Finding the share of Cl replaced by F that gives ZrCl2 (single layer) a wanted ionisation energy

Our aim is to tune the share of Cl replaced by F until the ionisation energy of ZrCl2 (single layer) equals 4.302 eV within 0.020 eV, with every step computed using PBEsol in VASP. The calculations, however, can only be carried out at 0, 33.3, 66.7 and 100 %, and at no other settings.

A first calculation at 33.3 % returns 4.040 eV. The result is too low, but a single run leaves the direction open. A second calculation at 66.7 % gives 4.175 eV.

If the last two results are joined by a straight line, the target falls at about 98 %. The closest setting on offer is 100 %, which gives 4.314 eV. That is within the tolerance around the target of 4.302 eV, which brings the search to an end.

The following table brings together all of these runs and keeps them in the order in which they were made.

<table>
<tr><th>share replaced (%)</th><th>ionisation energy (eV)</th></tr>
<tr><td>33.3</td><td>4.040</td></tr>
<tr><td>66.7</td><td>4.175</td></tr>
<tr><td>100</td><td>4.314</td></tr>
</table>